We look for the pressure at which MoP (WC type) has a Fermi velocity of 6.392 ×10⁵ m/s, within 0.020 ×10⁵ m/s. All runs use PBEsol in SIESTA 5.4.2. Calculations can be run at 0, 2, 4, 6 and 8 GPa and at no other settings.

The first result, at 8 GPa, is 6.661 ×10⁵ m/s. Since the first run, at an extreme setting, came out too high, settings on only one side are left. Next: 6 GPa, giving 6.578 ×10⁵ m/s. By a straight line through the last two points, the target lies near 1.5 GPa. At 2 GPa, the closest available, the result is 6.404 ×10⁵ m/s. This is within tolerance of the target, so the search ends.